# A screen of crystals of space group Pnma for a target minimum direct gap

We searched 10 crystals of space group Pnma for a minimum direct gap of 4.81 eV (within 0.20 eV). The minimum direct gap of each candidate was computed in turn with HSE06@PBE in GPAW 26.7.0. All structures were taken from an earlier relaxation with PBE.

We start from the mean atomic mass, known in advance for all candidates:

| candidate | mean atomic mass (u) |
|---|---|
| BaI2 | 130.4 |
| PbF2 | 81.7 |
| SrI2 | 113.8 |
| BiF3 | 66.5 |
| BaCl2 | 69.4 |
| BiSbSe3 | 113.5 |
| BaBr2 | 99.0 |
| AgTe | 117.7 |
| BaH2 | 46.4 |
| BaF2 | 58.4 |

Earlier results for crystals of space group Pnma show that those with a higher mean atomic mass mostly have a smaller minimum direct gap, and we use this to guide the choice among them.

We begin with BiF3, whose minimum direct gap comes out at 5.97 eV.

To bring the result down, we pick a crystal with a higher mean atomic mass, namely BaCl2 (69.4 u), and obtain 6.44 eV.

The result for BaCl2 moved away from the target, against the rule of thumb, so the mean atomic mass is not all that matters here. We continue the search. Being above the target, this calls for a candidate with a higher mean atomic mass. PbF2, at 81.7 u, gives 5.84 eV.

Drawing a straight line through the last two points, we expect the target at a mean atomic mass of roughly 102.8 u. BaBr2, at 99.0 u, is the nearest of those remaining and gives 5.55 eV.

The result exceeds the target, which points to a higher mean atomic mass. We therefore take SrI2 (113.8 u) and obtain 4.71 eV.

This is close enough to 4.81 eV to satisfy the tolerance, and we take this crystal as the result.